This memo reports a search for the share of Se replaced by S at which AlAgSe2 (I-42d) has a formation energy of −0.83 eV/atom, to within 0.01 eV/atom. All runs use r2SCAN in the unnamed plane-wave code. Runs are available only at 0, 25, 50, 75 and 100 %.

A first calculation at 100 % returns −0.93 eV/atom.

Run one was made at the end of the range and returned too low a value. That leaves settings on one side only. 50 % comes next and gives −0.83 eV/atom. This lies within tolerance of the target of −0.83 eV/atom, and the search ends after two runs.